At which pressure does the volume per atom of FeCoNi (I4mm) equal 11.138 Å³, within 0.040 Å³? MEAM calculations in LAMMPS are used to answer this. Runs are available at 0, 4, 8, 12 and 16 GPa and at no intermediate or further settings.

The first run, at 0 GPa, gives 11.340 Å³.
The result so far is too high. Since pressure lowers the volume per atom, the next run used 8 GPa, which gave 10.920 Å³.
A linear estimate from the last two results gives about 3.8 GPa. The closest setting that can be used is 4 GPa, and it gives 11.118 Å³.
This is within the tolerance, so the search ends after three runs.